We want the mean nearest-neighbour distance of Mn2P (P-62m) to be 2.3178 Å, within 0.0004 Å. The question is which thickness of a film with (10-10) faces gives this. Calculations with PET-OMat-S in UPET 0.3.1 answer it. The allowed settings are 5.2, 10.4, 15.6 and 20.8 Å. We cannot run a calculation at any other setting.

Start with 5.2 Å. The calculation returns 2.3007 Å. The first run used a setting at one end of the range, and its value is too low. Only settings on one side remain. The next run uses 15.6 Å. It gives 2.3168 Å. The last step went the right way, but not far enough. So the next run is at 20.8 Å, further on. It gives 2.3177 Å. The target of 2.3178 Å is reached within the tolerance. The search ends after three runs.